### Finding the strain along [0001] under uniaxial stress that gives Si (P6_3/mmc) the minimum optical phonon frequency we want

We run VASP with r2SCAN on Si (P6_3/mmc) and change the strain along [0001] under uniaxial stress until the minimum optical phonon frequency lands on 115.8 cm⁻¹, within 0.4 cm⁻¹. The settings we can actually compute are 0, +0.8, +1.6 and +2.4 %, and that is the full list.

At 0 %, our first calculation gives 110.0 cm⁻¹. Starting at an end of the range, we get a value that is too low. That leaves one direction to search in. +1.6 % comes next and gives 115.9 cm⁻¹. Close enough: the result sits within the tolerance, so the search ends here.